This search runs through 10 crystals that contain silicon, one HSE06@PBE calculation in GPAW at a time, until a band gap of 4.9 eV, within 0.3 eV, turns up. We take the structures as relaxed with r2SCAN and do not relax them again. Below, each candidate appears with its known mean atomic mass.

```
candidate           mean atomic mass (u)
HfSi2Ge4SnO16 (Cm)                    37
Si2GeSnO8 (P3m1)                      31
HfSi3O8 (Fmm2)                        33
Zn2SiO4 (I-42d)                       32
SiGeO4 (Pc)                           27
K2SiF6 (Fm-3m)                        24
Si4GeSn (C222_1)                      51
Si5Ge2SnC4 (R3)                       38
Al2SiO5 (P-1)                         20
SiGe2SnO8 (Imm2)                      35
```

In earlier results for crystals that contain silicon, candidates whose mean atomic mass is higher mostly have a band gap that is smaller. This guides which one the search tries. The first candidate is Si5Ge2SnC4, and its band gap comes out at 1.2 eV. Too low. We turn to SiGeO4, whose mean atomic mass is lower at 27 u, and obtain 6.3 eV. Drawing a straight line through the latest two points, we expect the target at a mean atomic mass of about 30 u. Si2GeSnO8, with 31 u, is the nearest choice and returns 5.0 eV. The result meets the target of 4.9 eV, so this crystal is the answer.